Calculations with PBEsol in VASP are used to find the biaxial strain in the (001) plane at which BaSrTi2O6 (Amm2) has a maximum zone-centre phonon frequency without LO shift of 715.16 cm⁻¹. A deviation of up to 4.00 cm⁻¹ is accepted. Runs can only be done at 0, +1, +2 and +3 %.

The search starts at +3 %. The result is 631.06 cm⁻¹.
The first run used a setting at one end of the range, and its result was too low. Only settings on one side of it remain. The next run uses +2 % and gives 658.75 cm⁻¹.
By a linear estimate from the last two runs, the target lies at about 0.0 %. The next run uses the nearest setting, 0 %, and gives 717.84 cm⁻¹.
That meets the target within the tolerance, so the search finishes with three runs.